To locate the biaxial strain in the (001) plane giving a mean nearest-neighbour distance of 2.237 Å (within 0.001 Å) for ScInN2 (C2/m), a series of LDA calculations was run in SIESTA. The grid of settings comprised -1, -0.5, 0, +0.5 and +1 % only.

At 0 %, the initial calculation yielded 2.239 Å. The result was too high. It is known that stretching a crystal usually moves its atoms apart. The search therefore moved to −1 %, and this run gave 2.225 Å.

With the target between the values obtained at −1 % and 0 %, a run at the intermediate setting −0.5 % was performed, yielding 2.234 Å. No setting met the tolerance. The target of 2.237 Å lay between the results for −0.5 % and 0 %, which are neighbouring settings, but neither result was close enough. The closer one was 0 %, with 2.239 Å. Linear interpolation between the two results placed the target at about −0.20 %.